### On the biaxial strain in the (11-20) plane required for a prescribed mean nearest-neighbour distance of MgCN2 (R-3m)

For MgCN2 (R-3m), the biaxial strain in the (11-20) plane is sought that yields a mean nearest-neighbour distance of 1.4819 Å, with a tolerance of 0.0007 Å. Answers are obtained from MACE-MPA-0 calculations carried out with MACE 0.3.16. Calculations could be carried out only at -1.5, -1, -0.5 and 0 %.

The first run, at 0 %, gives 1.4869 Å.

The value obtained so far is too high. Since stretching a crystal usually moves its atoms apart, the next run used -0.5 %, which gave 1.4821 Å.

The result agrees with the target of 1.4819 Å within the tolerance, which concludes the search.